At which pressure does the mean nearest-neighbour distance of Ni3Ge (Cu3Au type) come to 2.5026 Å? The answer is found by calculations with PBE in CP2K 2026.2. A deviation of up to 0.0020 Å is accepted. Calculations are restricted to the settings 0, 4, 8 and 12 GPa.

The starting setting is 0 GPa. The calculated value there is 2.5339 Å. The current value is too high. It is known that pressure usually brings the atoms closer together. The search therefore moves to 8 GPa, which gives 2.5014 Å. The result matches the target of 2.5026 Å within the tolerance. No further runs are needed.